Finding the pressure that gives H10C14SNO (P2_1/c) the right maximum zone-centre phonon frequency without LO shift

At what pressure does H10C14SNO (P2_1/c) arrive at a maximum zone-centre phonon frequency without LO shift of 3179.50 cm⁻¹, give or take 2.00 cm⁻¹? The search below answers this with rVV10 calculations in the unnamed code. Because runs can only be performed at 0, 0.5, 1, 1.5 and 2 GPa, the question comes down to choosing among these settings.

Starting at 0 GPa, the calculation returns 3152.88 cm⁻¹.
The search began at the edge of the range, where the result turned out too low. That narrowed the options to settings on one side only, and the following run, with 1 GPa, gives 3168.32 cm⁻¹.
A linear estimate from the last two runs points to roughly 1.72 GPa, so the next run uses the nearest available setting, 1.5 GPa, and yields 3180.84 cm⁻¹.
This is within the tolerance of the target value, so no further runs are needed.